For CdGeAsP (R3m), which strain along [0001] under uniaxial stress gives a Fermi velocity of 3.816 ×10⁵ m/s within 0.009 ×10⁵ m/s? Calculations with r2SCAN in VASP 6.6.1 decide. All structures were first relaxed with PBEsol. Restriction: the setting is limited to -3, -2, -1 and 0 %.

First result, at 0 %, is 3.879 ×10⁵ m/s.

Since the first run already sat at an end of the range and came out too high, every remaining candidate lies on one side of it. Next: −2 %. Result: 3.787 ×10⁵ m/s.

The linear estimate is about −1.4 %, and the nearest setting available is −1 %. It gives 3.832 ×10⁵ m/s.

The target 3.816 ×10⁵ m/s falls between the results for −2 % and −1 %, which are adjacent settings. Both miss the tolerance. Closest: −1 %, at 3.832 ×10⁵ m/s. A straight line between the two results crosses the target near −1.4 %.